### Films with (11-20) faces: locating a crystal with a chosen ionisation energy

We look among 15 films with (11-20) faces for one with an ionisation energy of 6.309 eV, within 0.100 eV. The ionisation energy is calculated for one candidate at a time, with HSE06@PBE in GPAW 26.7.0. Before these calculations, all structures had been relaxed with LDA. The table lists the band gap of each candidate, taken from earlier calculations.

```
candidate        crystal structure    film  band gap (eV)
BN(11-20)                 wurtzite   5.1 Å           5.44
YAgSe2(11-20)                 P3m1   8.3 Å           2.75
Zr2SN2(11-20)             P6_3/mmc   7.1 Å           2.69
NaSnP(11-20)                P6_3mc   5.8 Å           1.45
MgCdS2(11-20)                 P3m1   6.0 Å           3.65
LiNbO3(11-20)                  R3c  10.1 Å           5.08
Zn4SeS3(11-20)                P3m1   9.5 Å           3.56
MgZn3O4(11-20)                P3m1   6.4 Å           3.62
Al2AsP(11-20)                 P3m1   9.8 Å           2.37
Zn2CdSe3(11-20)               P3m1   4.0 Å           3.19
Li3Sb(11-20)              P6_3/mmc   6.8 Å           1.38
AlGaO3(11-20)                  R3c   4.9 Å           3.84
NaYAsBr(11-20)                 R3m   4.1 Å           2.22
Mg2SeS(11-20)                  R3m  10.1 Å           3.94
GaBP2(11-20)                   R3m   3.5 Å           2.31
```

Among films with (11-20) faces, those with a larger band gap mostly have a higher ionisation energy, according to earlier results. The search uses this trend. For NaSnP(11-20), the first candidate, the ionisation energy is 4.563 eV. Below the target, the search moves to a larger band gap and takes Zn4SeS3(11-20) (3.56 eV). This gives 6.610 eV. Linear estimate: a band gap of about 3.25 eV. Nearest remaining candidate: Zn2CdSe3(11-20), at 3.19 eV. Result: 6.363 eV. The tolerance is met. The search is complete after three runs.